### GaInSeS (single layer): finding the biaxial strain in its plane that gives the wanted minimum direct gap

We want the minimum direct gap of GaInSeS (single layer) to be 1.919 eV, give or take 0.020 eV. The setting we change is the biaxial strain in its plane. Each run is a PBEsol calculation in GPAW with local orbitals. The geometry of each crystal was relaxed earlier, using r2SCAN. Pick from -1, -0.5, 0, +0.5 and +1 %. Those are the only settings we can run.

At 0 %, the first run gives 1.746 eV. This is below the target. One point alone shows no direction, so we add a run at +0.5 %. It gives 1.660 eV. A straight line through the last two points meets the target at roughly -1.01 %. So we try -1 % next. The result is 1.918 eV. The search ends here, after three runs, since this result meets the target within the tolerance.